### The strain along [0001] under uniaxial stress at which Zr3CN (R-3) reaches a chosen mean nearest-neighbour distance

The target is a mean nearest-neighbour distance of 2.2782 Å for Zr3CN (R-3), with a tolerance of 0.0009 Å, and the setting to be varied is the strain along [0001] under uniaxial stress. The calculations are done with PET-MAD-S 1.6 in UPET 0.3.1. For this question, the available settings are -1.6, -0.8, 0, +0.8 and +1.6 %. Runs at any setting in between cannot be made.

The first calculation, at 0 %, gives 2.2740 Å. Stretching a crystal usually moves its atoms apart, as is known from physics. With the current value too low, this fixes the side on which the next setting lies, and +0.8 % was therefore run. Its result was 2.2784 Å. This result lies close enough to the target, so no further runs are needed.